Finding the share of Cu replaced by Al that gives SrCuO2 (P4/mmm) a chosen distance to the site's neighbours

The aim is to find the share of Cu replaced by Al at which SrCuO2 (P4/mmm) has a distance to the site's neighbours of 1.8494 Å, within 0.0010 Å. The runs were made with PBEsol in the unnamed code. Runs are possible at 0, 8.33, 12.5 and 25 %, and not at any setting in between.

The first run, at 25 %, gives 1.8402 Å. The first run used a setting at one end of the available range, and its result was too low. Only settings on one side of it remain, so the next run uses 8.33 %, which gives 1.8520 Å. A linear estimate from the last two results places the target near 12.0 %, so the next run is at 12.5 %, the closest setting. It gives 1.8494 Å. The result lies within the tolerance, and the search stops here.